The aim of this numerical experiment is to find, among 10 crystals of space group Pm, one whose maximum zone-centre phonon frequency without LO shift is 243 cm⁻¹ within 7 cm⁻¹. The maximum zone-centre phonon frequency without LO shift is calculated with Stillinger-Weber in LAMMPS, one candidate at a time.

For each candidate, the volume per atom is already known from previous calculations, as the table shows.

| candidate | volume per atom (Å³) |
|---|---|
| Hg4Se3S | 27.3 |
| Cd2Hg2TeSe3 | 29.3 |
| Zn3HgSe4 | 24.0 |
| Zn5HgTe6 | 29.2 |
| Cd4Hg4SeS7 | 25.3 |
| Zn5Hg3S8 | 21.7 |
| Cd3HgTe2Se2 | 30.7 |
| ZnHg3SeS3 | 24.5 |
| Cd2Hg2Te3Se | 32.3 |
| ZnCd2HgSe4 | 26.5 |

For crystals of space group Pm, earlier results indicate that a larger volume per atom mostly comes with a lower maximum zone-centre phonon frequency without LO shift, so the next candidate is picked accordingly.

1. We begin with Zn3HgSe4, and the calculation gives 328 cm⁻¹.
2. Since the result lies above the target, we turn to a crystal with a larger volume per atom, namely ZnCd2HgSe4 at 26.5 Å³. It gives 304 cm⁻¹.
3. This is too high, so the next candidate should have a larger volume per atom. We choose Zn5HgTe6, whose volume per atom is 29.2 Å³, and obtain 275 cm⁻¹.
4. The straight line through the last two results hits the target near 32.2 Å³ in volume per atom. Of the crystals left, Cd2Hg2Te3Se is nearest, with 32.3 Å³. It comes out at 217 cm⁻¹.
5. By a straight line through the last two results, the target lies near a volume per atom of 30.9 Å³. Cd3HgTe2Se2 comes closest among the rest (30.7 Å³) and gives 241 cm⁻¹.

This crystal thus meets the target within the tolerance, which concludes the search after five runs.